Let's search 10 films with (10-11) faces for one whose surface energy comes to 1.403 J/m², within 0.070 J/m², calculating one candidate at a time with PBE in GPAW. So we start from what earlier calculations give for the mean nearest-neighbour distance of each candidate:

```
candidate        crystal structure    film  mean nearest-neighbour distance (Å)
Te(10-11)                   P3_121   9.5 Å                                 2.87
Cu(10-11)                      hcp   3.9 Å                                 2.52
TiO2(10-11)                 P3_121   3.9 Å                                 1.88
Al2O3(10-11)                  R-3c   7.9 Å                                 1.79
In2O3(10-11)                  R-3c   9.2 Å                                 2.08
In2S3(10-11)                  R-3c   5.5 Å                                 2.47
In(10-11)                     R-3m   8.6 Å                                 3.25
B6P(10-11)                    R-3m   9.5 Å                                 1.76
BaCd2As2(10-11)              P-3m1  10.6 Å                                 2.83
ZnSnO3(10-11)                  R-3   8.9 Å                                 2.00
```

So for films with (10-11) faces, earlier results say the mean nearest-neighbour distance and the surface energy mostly move in opposite directions. A larger mean nearest-neighbour distance tends to mean a lower surface energy, and we pick on that basis.

Our first calculation is for BaCd2As2(10-11), which comes to 0.312 J/m².

This undershoots. The search turns to In2O3(10-11), whose mean nearest-neighbour distance is smaller at 2.08 Å. The result is 1.315 J/m².

If the change between the last two results were linear, the target would sit at a mean nearest-neighbour distance of about 2.01 Å. Among those left, ZnSnO3(10-11) is closest at 2.00 Å. It gives 1.464 J/m².

So the search is over, since this crystal is the one being looked for.